Which of 8 crystals of space group R-3m has an elastic constant C11 of 253.3 GPa, within 7.0 GPa? We calculate elastic constant C11 for one candidate at a time, at the r2SCAN level with GPAW.

Previously calculated values of the formation energy for all candidates are collected in the table that follows.

```
candidate  formation energy (eV/atom)
AuPt                            0.028
ScTlSe2                        -1.462
LaTlS2                         -1.763
Rh3Pb2Te2                      -0.259
LaTlSe2                        -1.661
AlNi                           -0.404
Al3GaH12                        0.032
HfZn3Ga3                       -0.196
```

Among crystals of space group R-3m, a higher formation energy has mostly gone with a higher elastic constant C11 in earlier results. The choice of candidates follows this trend.

First in line is AuPt, with an elastic constant C11 of 304.8 GPa.

Next is AlNi, whose formation energy of -0.404 eV/atom is lower. Its result is 255.0 GPa.

This identifies the crystal sought, which concludes the search.